The mean nearest-neighbour distance of crystals that contain tantalum: selecting a candidate with a desired value

Which of 11 crystals that contain tantalum has a mean nearest-neighbour distance of 2.10 Å, to within 0.04 Å? To answer this, the mean nearest-neighbour distance is calculated with PBE in VASP for one candidate at a time.

The mean atomic mass of each candidate, already known, is listed in the following table.

| candidate | mean atomic mass (u) |
|---|---|
| TiTa3 (Cmmm) | 147.68 |
| LaTaSiGeO8 (I-4m2) | 45.71 |
| TaNbMo2P4 (Imm2) | 73.71 |
| Ta2WCN2 (P3m1) | 97.63 |
| ZrTa5C6 (C2/m) | 89.00 |
| LiTaF6 (R-3) | 37.73 |
| TaNbW3 (I4mm) | 165.08 |
| TaOsP2O8 (I-4) | 46.76 |
| Ta3Mo (Fm-3m) | 159.70 |
| Ta3Te5Se (Cm) | 139.98 |
| TiTaN (Cmmm) | 80.94 |

In earlier results for crystals that contain tantalum, the mean atomic mass and the mean nearest-neighbour distance mostly rise together, those with a higher mean atomic mass having a larger mean nearest-neighbour distance. This serves as a guide to the choice. For Ta2WCN2, the first candidate, the calculation yields 2.21 Å. To lower the result, the search moves to a lower mean atomic mass, selecting TiTaN (80.94 u). The value obtained is 2.08 Å. This crystal thus satisfies the criterion, and the search ends here.